This section looks for the pressure at which the lattice parameter a of CoPtO2 (R-3m) comes to 2.817 Å (to within 0.001 Å). The calculations use PET-OMat-S in UPET 0.3.1. Calculations can be run only at the following settings: 0, 1.5, 3 and 4.5 GPa.

A first calculation at 0 GPa yields 2.845 Å. The value so far is too high. Since pressure usually shortens the lattice parameters, the next setting to try is 3 GPa, which gives 2.826 Å. A linear estimate from the last two runs puts the target at roughly 4.4 GPa. We therefore run at 4.5 GPa, the closest available setting, and obtain 2.818 Å. The result falls within the tolerance, so no further runs are needed. In all, three runs were made.

For reference, the runs are gathered below in the sequence in which they were performed.

```
pressure (GPa)  a (Å)
0               2.845
3               2.826
4.5             2.818
```